# Setting the biaxial strain in the (0001) plane so that HfMo2N3 (P-6m2) has the required strain normal to the plane

The strain normal to the plane of HfMo2N3 (P-6m2) is to be brought to 1.32 %, within 0.10 %, by choosing the biaxial strain in the (0001) plane. Each run is a PBEsol calculation in VASP. We may carry out runs at -2.4, -1.2, +1.2 and +2.4 % and at no intermediate or additional settings.

A first calculation at +1.2 % yields -0.68 %. At present the value is too low. It is known that a crystal that is stretched in a plane usually gets thinner across it, so the search moves to -2.4 %. This gives 1.35 %. The result agrees with the target of 1.32 % within the tolerance, so no further runs are needed. Exactly 1.32 % corresponds, by interpolation, to about -2.35 %.